We search for the strain along [11-20] under uniaxial stress at which the transverse strain of InAuO2 (P6_3/mmc) reaches -0.6 % within 0.1 %, using PBEsol calculations in VASP. The available settings are limited to -2.4, -1.2, +1.2 and +2.4 %.

Our starting point is +1.2 %, with a result of -0.3 %.

The current value is too high. Since a crystal that is stretched in one direction usually shrinks across it, the next run uses +2.4 % and gives -0.6 %. This satisfies the tolerance, and the search concludes.